### Finding a crystal with a chosen band gap among crystals that contain gallium

In this example we had 11 crystals that contain gallium and wanted to find one with a band gap of 2.208 eV, within 0.090 eV. We calculated the band gap with r2SCAN in VASP, one candidate at a time.

The mean nearest-neighbour distance of each candidate was already known from earlier calculations. We listed these values in the table below.

| candidate | structure | mean nearest-neighbour distance (Å) |
|---|---|---|
| Ga4SbAs3 | Cm | 2.478 |
| GaAlN2 | Pmc2_1 | 1.902 |
| Mn2GaAgSe4 | I-42m | 2.481 |
| Ga5BP2N4 | P3m1 | 1.927 |
| Al2Ga5Ge | P3m1 | 2.534 |
| Ti2GaC | P6_3/mmc | 2.288 |
| V4AlGaBi2O16 | P1 | 1.806 |
| Al2GaInAs2P2 | Cm | 2.431 |
| GaAuIN | R3m | 2.499 |
| MnGa4Ir3 | Im-3m | 2.626 |
| Ga2CS | P3m1 | 2.068 |

We used a trend seen in earlier results for crystals that contain gallium: those with a larger mean nearest-neighbour distance mostly had a smaller band gap. This guided which candidate we picked.

The first candidate was Ga4SbAs3, and its band gap came out as 0.431 eV.

This was too low, so next we chose a crystal with a smaller mean nearest-neighbour distance: Ga2CS, whose mean nearest-neighbour distance is 2.068 Å. It gave 1.542 eV.

The last two results defined a straight line, which met the target at a mean nearest-neighbour distance of about 1.822 Å. We chose V4AlGaBi2O16 (1.806 Å) as the closest match and obtained 2.174 eV.

This crystal met the target of 2.208 eV within the tolerance, so we stopped.